Selecting one of the crystals that contain aluminium by its effective hole mass

The aim was to find, among 10 crystals that contain aluminium, a crystal whose effective hole mass is 0.431 mₑ to within 0.040 mₑ. Each candidate was calculated separately using r2SCAN in GPAW. Before these calculations, the structures were relaxed with a different method, PBE. Earlier calculations provide the band gap for every candidate, as shown in the following table.

| candidate | structure | band gap (eV) |
|---|---|---|
| Al3Ga3As2P4 | Pmm2 | 1.7 |
| AlGaSbAs | Cm | 0.8 |
| Al4Ga2SbAs4P | C222 | 1.4 |
| AlAgTe2 | I-42d | 1.5 |
| Al3Sb2As | P3m1 | 0.8 |
| AlGa5N6 | Cm | 2.6 |
| Al7InAs3P5 | Cm | 1.8 |
| YAl2InO6 | R3 | 3.9 |
| Ba2NbAlO6 | Fm-3m | 3.4 |
| AlGa7As8 | Cm | 0.8 |

The choice of the next candidate is guided by earlier results for crystals that contain aluminium, in which a larger band gap mostly coincided with a larger effective hole mass.

1. The first candidate is AlGaSbAs, with a calculated effective hole mass of 0.213 mₑ.
2. The value is too low. Moving to a larger band gap, the next candidate was AlAgTe2, with 1.5 eV, and it gave 0.315 mₑ.
3. A linear estimate from the last two results points to a band gap near 2.3 eV. The closest remaining candidate is AlGa5N6, at 2.6 eV, which gives 0.477 mₑ.
4. That is too high, so the next candidate should have a smaller band gap: Al7InAs3P5, at 1.8 eV. It gave 0.331 mₑ.

I have to report that the search did not turn up the crystal. From the data collected so far, and following the selection rule, its band gap ought to lie between 1.8 eV and 2.6 eV. No candidate that has not yet been tried sits in that window. For reference, the closest result was 0.477 mₑ for AlGa5N6.